We search 8 crystals that contain selenium for one with a density of 5.5 g/cm³ (to within 0.2 g/cm³), calculating candidates one by one with r2SCAN in GPAW. Each candidate's mean atomic mass is already available, as shown below.

```
candidate             mean atomic mass (u)
In3Pb2Se2 (R-3m)                       131
TiCu4GeSe6 (Cm)                         71
PbSe (NiAs type)                       143
In2TeSe (Fmmm)                         109
Pb2SeS (P4/mmm)                        131
SrLi4Se2Br2 (P4/mmm)                    48
KGaSe2 (I-42d)                          67
CuAgSe (Cmcm)                           83
```

Among crystals that contain selenium, a higher mean atomic mass has mostly gone with a higher density in earlier results. We use this to pick candidates.

We start with In2TeSe, which gives 5.9 g/cm³. To bring the value down, the search moves to a lower mean atomic mass and takes CuAgSe (83 u), which gives 6.9 g/cm³. The result for CuAgSe moved away from the target, against the rule of thumb, so the mean atomic mass is not all that counts. We continue the search. To bring the value down, the search moves to a lower mean atomic mass and takes SrLi4Se2Br2 (48 u), which gives 3.1 g/cm³. The last two results point, on a straight line, to a mean atomic mass of about 70 u. The nearest remaining crystal is TiCu4GeSe6, with 71 u, giving 5.4 g/cm³. The search ends here, since this crystal is the one that matches 5.5 g/cm³.